### Looking through crystals that contain tin for a given effective electron mass

Among 14 crystals that contain tin, I searched for one with an effective electron mass of 0.80 mₑ, to within 0.05 mₑ, calculating candidates one by one with PBE in VASP. The band gap of each candidate is known from earlier calculations:

| candidate | band gap (eV) |
|---|---|
| Cd2SnF6 (Cmcm) | 2.249 |
| Ba3Sn2O7 (I4/mmm) | 1.626 |
| ZrTi2SnO8 (Imm2) | 1.790 |
| ScNbSn2O6 (Amm2) | 2.364 |
| Hf2SiSnO8 (Pmmm) | 1.843 |
| Zr3Sn2Pb5O15 (R3m) | 2.648 |
| Cs2Sn2Br3Cl3 (P4mm) | 0.701 |
| ZrSn2Pb3O9 (Cmm2) | 2.239 |
| Mg2SnSe3 (P-3m1) | 0.656 |
| CaSnO3 (cubic perovskite) | 1.352 |
| Si3SnO8 (Fmm2) | 3.334 |
| Ca2SnTeO6 (C2/m) | 1.337 |
| TiSiSnO6 (P1) | 3.400 |
| Sc2GeSnTe5 (Cm) | 0.463 |

Earlier results for crystals that contain tin show that those with a larger band gap mostly have a larger effective electron mass. I use this to guide the choice. I start with ZrSn2Pb3O9, which gives 0.50 mₑ. To bring the value up I go to a larger band gap: Zr3Sn2Pb5O15 at 2.648 eV gives 0.67 mₑ. Too low, so I move to a larger band gap and pick Si3SnO8 (3.334 eV). The result is 0.83 mₑ. This is the crystal I was looking for.